Target: a volume per atom of 12.955 Å³ for SrO (CsCl type), within 0.070 Å³, reached by adjusting the pressure. Method: PBEsol, in VASP. Calculations are available only at the following settings: 0, 5, 10, 15 and 20 GPa.

At 0 GPa, the starting point, the calculation gives 14.738 Å³.

So far the result is too high. It is known that pressure lowers the volume per atom. The search therefore continues with 10 GPa, and the calculation returns 13.569 Å³.

A straight line through the last two runs reaches the target at about 15.3 GPa. The nearest available setting is 15 GPa, which gives 13.137 Å³.

The change was in the right sense but too small. A run further along, at 20 GPa, returns 12.769 Å³.

Settings 15 GPa and 20 GPa are adjacent, and their results enclose the target of 12.955 Å³. Both miss it by more than the tolerance. The best available choice is 15 GPa, which gives 13.137 Å³. A straight line between the two points crosses the target near 17.5 GPa.